For KNbSe2 (P6_3/mmc), the question is which biaxial strain in the (0001) plane gives a volume per atom of 22.8 Å³, within 0.1 Å³. Calculations with PBE, run in GPAW 26.7.0, are used to answer it. The data set covers the settings -3, -2, -1 and 0 % and no others.

We begin at −3 %, where the calculation gives 22.1 Å³. The value so far is too low. Since stretching a crystal usually gives it more volume, the next setting to try is −1 %, which gives 22.8 Å³. This is within the tolerance, so the search ends here.